The pressure at which the mean nearest-neighbour distance of NbWMo (P3m1) reaches 2.769 Å, within 0.001 Å, was determined by calculations with PET-OMat-S in UPET. Runs can only be carried out at the following settings: 0, 2, 4 and 6 GPa.

A first run was made at 6 GPa and gave 2.755 Å.

It is known that pressure usually brings the atoms closer together. With the current value too low, the search was therefore moved to 2 GPa, where 2.769 Å was found. This lies within the tolerance, and the search was stopped after two runs.